Matching a density specification within crystals that contain nickel

Question: which of 12 crystals that contain nickel has a density of 6.813 g/cm³, within 0.300 g/cm³? The density is calculated for one candidate at a time with PBE in SIESTA. Already available for all candidates is the mean atomic mass, shown below.

<table>
<tr><th>candidate</th><th>structure</th><th>mean atomic mass (u)</th></tr>
<tr><td>Al2GaNi4Ge</td><td>P4/mmm</td><td>53.9</td></tr>
<tr><td>Co2NiIrSi4</td><td>Pm</td><td>60.1</td></tr>
<tr><td>NiCu3</td><td>Cu3Au type</td><td>62.3</td></tr>
<tr><td>AlCoNi</td><td>P3m1</td><td>48.2</td></tr>
<tr><td>MnNi6Pd</td><td>P4/mmm</td><td>64.2</td></tr>
<tr><td>NiIrRu2</td><td>Pmm2</td><td>113.3</td></tr>
<tr><td>NiPtIrRu</td><td>Pmmm</td><td>136.8</td></tr>
<tr><td>Ni3PtRu4</td><td>P4/mmm</td><td>96.9</td></tr>
<tr><td>FeCoNi5Pd</td><td>P4/mmm</td><td>64.3</td></tr>
<tr><td>NiCu2Sn</td><td>Pmmn</td><td>76.1</td></tr>
<tr><td>NiWGe</td><td>P4/nmm</td><td>105.1</td></tr>
<tr><td>Co2NiSi6</td><td>I4/mmm</td><td>38.3</td></tr>
</table>

Earlier results for crystals that contain nickel show that those with a higher mean atomic mass mostly have a higher density. This guides the choice of candidates.

Run 1: NiIrRu2, with 14.081 g/cm³. That is too high, so a crystal with a lower mean atomic mass is next: AlCoNi, with a mean atomic mass of 48.2 u. It gives 6.718 g/cm³. Since this crystal fits, the search stops after two runs.